Our aim was to locate the biaxial strain in its plane at which Sc2GeSe4 (single layer) has a film height of 10.306 Å, allowing a deviation of 0.010 Å, and we did this through a series of rev-vdW-DF2 calculations in VASP 6.6.1. Our runs are restricted to -1.5, -0.75, 0, +0.75 and +1.5 %, which means any answer must come from among these points.

The first run, at 0 %, gave 10.468 Å. The result lay too high. To learn which way to move, we ran a second calculation at +0.75 %, giving 10.404 Å. From a linear estimate based on the last two runs we expected the target at about +1.90 %, so we ran at +1.5 %, the closest setting available, and obtained 10.302 Å. This lies within the tolerance, so the search ended here after three runs.